We search for the pressure that brings the density of Li3Ag3AsP (P3m1) to 6.872 g/cm³, with a tolerance of 0.070 g/cm³. Each run uses MACE-MPA-0 in MACE. The calculations can be set up for the following settings and no others: 0, 5, 10 and 20 GPa.

We start at 0 GPa and obtain 5.431 g/cm³. So far the result is too low. We know that pressure raises the density. This points to 5 GPa as the next setting, which gives 5.874 g/cm³. A straight line through the last two runs reaches the target at about 16.3 GPa. The nearest available setting is 20 GPa, which gives 6.915 g/cm³. The deviation from the target of 6.872 g/cm³ is within the tolerance, so no further runs are needed.